### Finding a wanted longitudinal speed of sound among crystals that contain potassium

Which of 11 crystals that contain potassium has a longitudinal speed of sound of 3.396 km/s, to within 0.100 km/s? We calculate the longitudinal speed of sound one candidate at a time with PBE in the unnamed plane-wave code.

The table below lists the volume per atom of each candidate, taken from earlier calculations.

| candidate | volume per atom (Å³) |
|---|---|
| KLaNb2O6 (P4/mmm) | 13.3 |
| KHf2TiO6 (Fm-3m) | 13.9 |
| K2NiO2 (I4/mmm) | 20.7 |
| KNaH2S2 (Pm) | 21.7 |
| K2Li2GeSe4 (Fddd) | 27.5 |
| K6BiAs (P4/mmm) | 38.0 |
| K3SI (R3) | 44.3 |
| KTlSnF6 (P3m1) | 17.6 |
| KSn2BiO6 (C2/m) | 18.6 |
| KHf2AlO6 (Fm-3m) | 14.0 |
| K2MgMnF6 (C2/m) | 14.4 |

Earlier results for crystals that contain potassium show that those with a larger volume per atom mostly have a lower longitudinal speed of sound. This guides the choice of candidates.

For KLaNb2O6, the first candidate, the longitudinal speed of sound is 7.114 km/s. We need a lower value, so we choose K6BiAs with its larger volume per atom of 38.0 Å³. It gives 2.730 km/s. This is too low, so we go to a crystal with a smaller volume per atom: K2Li2GeSe4, whose volume per atom is 27.5 Å³. It gives 3.353 km/s. So this is the crystal that matches the target of 3.396 km/s, and the search ends.